### Longitudinal speed of sound of Al2O3 (R-3c) and the pressure required for a given value

The task is to find the pressure at which Al2O3 (R-3c) has a longitudinal speed of sound of 10.74 km/s, to within 0.02 km/s. The answer is sought through PBEsol calculations in VASP. The settings open to calculation are restricted to 0, 1.5, 3, 4.5 and 6 GPa.

A first run at 0 GPa gives 10.67 km/s.

The search began at the end of the range. That first value was too low. So the remaining settings all lie on one side. Next comes 1.5 GPa, which gives 10.75 km/s. That result lies within the tolerance, and the search is complete.